This search looked among 10 crystals that contain titanium for one with an elastic constant C13 of 152.59 GPa, within 6.00 GPa, calculating one candidate after another with SevenNet-l3i5 in SevenNet.

The candidates, with their volume per atom from earlier calculations, were as follows.

```
candidate    structure  volume per atom (Å³)
Ca2ZrTiO6       P4/mmm                13.086
TiNbPb2O6       P4/mmm                13.242
ZrHfTiGeO8         I-4                10.831
Ti6PdIr          P-6m2                16.318
BaTiO3             R3m                13.554
Ti2Nb3WN6         P3m1                10.485
Ti6GaSn          P-6m2                17.228
Zr2TiSiO8        I-4m2                12.000
Zr2Hf2TiO10       R-3m                10.800
Ca2Ti2O5        P4/mmm                12.334
```

Among crystals that contain titanium, earlier results had shown that the elastic constant C13 was mostly lower where the volume per atom was larger. The candidates were picked with this in mind. For TiNbPb2O6, the first candidate, the elastic constant C13 came out as 100.99 GPa. This was too low, so a crystal with a smaller volume per atom came next: ZrHfTiGeO8, whose volume per atom was 10.831 Å³. It gave 130.26 GPa. Since the value fell short of the target, Ti2Nb3WN6, with its smaller volume per atom of 10.485 Å³, was taken next, giving 221.85 GPa. Being too high, the result pointed to a larger volume per atom. Zr2Hf2TiO10 (10.800 Å³) was calculated next and gave 202.40 GPa. The search ended without a match. From the results so far and the rule that guided the search, the wanted crystal was expected to have a volume per atom between 10.800 Å³ and 10.831 Å³, but none of the untried candidates fell in that range. The closest result was that of ZrHfTiGeO8, at 130.26 GPa.